### Matching a target band gap within crystals that contain aluminium

Which of 11 crystals that contain aluminium reaches a band gap of 1.873 eV within 0.100 eV? We answer this by calculating each candidate in turn with PBE in VASP.

The following table collects the mean nearest-neighbour distance of the candidates, taken from earlier calculations.

| candidate | structure | mean nearest-neighbour distance (Å) |
|---|---|---|
| TiAl3Ni2 | P-3m1 | 2.5581 |
| Al2GaInN4 | Ama2 | 1.9439 |
| YAl4BN6 | P3m1 | 1.8527 |
| AlGa4InN6 | Cm | 1.9537 |
| AlAgSeS | Cc | 2.3845 |
| MnAlGe | P4/nmm | 2.5406 |
| Al5Sb3As2 | R3m | 2.5774 |
| ScZn2Al3O8 | Cm | 1.9156 |
| YAl2P | P6_222 | 2.5653 |
| Al2In4As3P3 | P3m1 | 2.5228 |
| Al2InP3 | P3m1 | 2.4068 |

The search draws on earlier results for crystals that contain aluminium, in which the band gap is mostly smaller where the mean nearest-neighbour distance is larger.

For AlAgSeS, the first candidate, we obtain a band gap of 1.456 eV. Too low. The next candidate, AlGa4InN6, has a smaller mean nearest-neighbour distance (1.9537 Å) and yields 1.529 eV. Since the value lies below the target, we choose a smaller mean nearest-neighbour distance and calculate YAl4BN6 (1.8527 Å), which gives 2.749 eV. A linear estimate from the last two results suggests a mean nearest-neighbour distance of about 1.9252 Å. Among those left, ScZn2Al3O8 is nearest, at 1.9156 Å. Its result is 2.800 eV. Against expectation from the mean nearest-neighbour distance, the value for ScZn2Al3O8 lies further from the target. We carry on with the search. Since the value lies above the target, we choose a larger mean nearest-neighbour distance and calculate Al2GaInN4 (1.9439 Å), which gives 1.844 eV. It is the crystal the search is after, so no further candidate is checked.